For GaAs (wurtzite), the question was which pressure would bring the density to 5.58 g/cm³, within 0.02 g/cm³. Runs with bond-order in LAMMPS 22 Jul 2025 were made to settle it. The available settings were 0, 1.5, 3, 4.5 and 6 GPa, and no calculations were made between or beyond them.

A first run was made at 0 GPa. It gave 5.29 g/cm³. At this stage the value was too low. It is known that pressure raises the density. The search therefore continued with 3 GPa, and the result was 5.49 g/cm³. Drawing a straight line through the last two results, we estimated the target at about 4.3 GPa. We ran at 4.5 GPa, the nearest available setting, and obtained 5.58 g/cm³. The result was close enough to 5.58 g/cm³, within the tolerance, and the search stopped here.